I looked for the strain along [001] under uniaxial stress at which the mean nearest-neighbour distance of Si3Ge3Sn2 (Cm) hits 2.4762 Å (tolerance 0.0006 Å), using r2SCAN in VASP 6.6.1. Runs are only available at -0.8, 0, +0.8 and +1.6 %.

I started at 0 % and got 2.4724 Å. So far the result is too low. Because stretching a crystal usually moves its atoms apart, the setting moves to +0.8 %, which gives 2.4764 Å. That is within the tolerance, so the search stops here.